Which of 8 crystals of space group Aea2 has a density of 2.058 g/cm³, within 0.100 g/cm³? The density is calculated for one candidate at a time. The calculations use r2SCAN+D3(BJ) in VASP. For each candidate, the mean atomic mass is known in advance. It is shown below.

```
candidate  mean atomic mass (u)
TeO2                       53.2
SBr                        56.0
SO2                        21.4
SCl                        33.8
SeI                       102.9
TeI                       127.2
SI                         79.5
SeO2                       37.0
```

The choice is guided by earlier results. In crystals of space group Aea2, the mean atomic mass and the density mostly rise together. A higher mean atomic mass points to a higher density.

Start with SBr. The calculation gives 3.196 g/cm³.

That is too high. So the next crystal should have a lower mean atomic mass. The choice is SCl, with a mean atomic mass of 33.8 u. It gives 2.094 g/cm³.

That is close enough to 2.058 g/cm³. So this crystal is the answer. It took two runs.